## Which strain along [001] under uniaxial stress brings SiGe2Sn3N8 (C2/m) to the target minimum direct gap?

This part looks for the strain along [001] under uniaxial stress that gives SiGe2Sn3N8 (C2/m) a minimum direct gap of 1.12 eV, within 0.01 eV. All runs use PBEsol in GPAW. We can only run the calculation at -1, 0, +1 and +2 %.

The first run, at 0 %, gives 1.08 eV.
We are below the target but do not yet know which way to go, so we also run at +2 %. That gives 0.95 eV.
A straight line through the last two runs reaches the target at about −0.6 %. The nearest available setting is −1 %, which gives 1.12 eV.
That is inside the tolerance for a target of 1.12 eV, so we stop after three runs.